Among 10 crystals that contain cadmium, which one has a shear modulus of 37.8 GPa, to within 2.0 GPa? Candidates are calculated one after the other with SevenNet-0 in SevenNet. Earlier calculations provide the mean nearest-neighbour distance for every candidate, as summarised in the following table.

```
candidate,structure,mean nearest-neighbour distance (Å)
ZnCdSnO4,Pmma,2.0610
Mg6CdO7,I4/mmm,2.1033
HgCdSe2,P3m1,2.6982
SrCaCdPt2,Imm2,2.8739
Al3GaCd4As4S4,R3m,2.4156
Sc3CdAg2Sn3,Amm2,2.8666
Zn4CdO5,I-4m2,2.0309
ZnCd2TeSeS,Pmn2_1,2.5742
Cd8Te4Se3S,P3m1,2.7004
ZnCd2Co6Si3,Cmmm,2.4217
```

For crystals that contain cadmium, previous results indicate that the shear modulus is mostly lower where the mean nearest-neighbour distance is larger. The next candidate is chosen on this basis.

The search begins with Cd8Te4Se3S. Its shear modulus is calculated to be 9.4 GPa.

The value lies below the target. The search therefore moves to Mg6CdO7, whose mean nearest-neighbour distance of 2.1033 Å is smaller, and obtains 75.9 GPa.

From the last two results, a linear estimate indicates a mean nearest-neighbour distance of approximately 2.4454 Å. The next candidate is therefore ZnCd2Co6Si3 (2.4217 Å), with the result 58.0 GPa.

A straight line through the last two results places the target at a mean nearest-neighbour distance of about 2.7810 Å. Of the remaining candidates, HgCdSe2 comes closest, at 2.6982 Å, and gives 10.5 GPa.

A linear estimate from the two most recent results puts the target near a mean nearest-neighbour distance of 2.5393 Å. The nearest remaining candidate is ZnCd2TeSeS (2.5742 Å), which yields 13.9 GPa.

The search ends without a match. Based on the results so far and the rule that guided the search, the wanted crystal should have a mean nearest-neighbour distance between 2.4217 Å and 2.5742 Å, but none of the remaining candidates falls in that interval. After five runs, the closest result was that of ZnCd2Co6Si3, at 58.0 GPa.